To determine at which biaxial strain in the (001) plane the band gap of Ga2O3 (C2/m) comes to 1.844 eV (within 0.020 eV), we performed a series of PBE calculations with VASP. Runs can be carried out only at 0, +1, +2 and +3 %, with no intermediate settings.

Starting at 0 %, we obtain 1.963 eV.

With the first run placed at one end of the range of settings and its result too high, all remaining candidates lie on a single side. Among them, +2 % comes next, and it gives 1.676 eV.

From a straight line through the last two points, the target should lie at roughly +0.8 %. The run at +1 %, the nearest setting available, yields 1.837 eV.

The result lies close enough to 1.844 eV to fall within the tolerance, and no further runs are needed.

A full record of these runs, arranged in the order in which they were performed, is given in the table that follows.

| strain (%) | band gap (eV) |
|---|---|
| 0 | 1.963 |
| 2 | 1.676 |
| 1 | 1.837 |